**Finding the biaxial strain in the (0001) plane at which Si5GeC6 (P3m1) reaches a set minimum direct gap**

Task: set the biaxial strain in the (0001) plane so that the minimum direct gap of Si5GeC6 (P3m1) is 3.98 eV, within 0.01 eV. Method: LAK. Program: VASP 6.6.1. The structures used here come from a relaxation with PBE. That step came first. The available settings are -4.5, -3, -1.5 and 0 %. No other setting can be run.

First run at 0 %. Result: 4.00 eV. The value from the first run is too high. That run used an extreme setting, so only one direction is left. We take −1.5 % next. The result is 3.98 eV. The target 3.98 eV is met within the tolerance. The search ends here.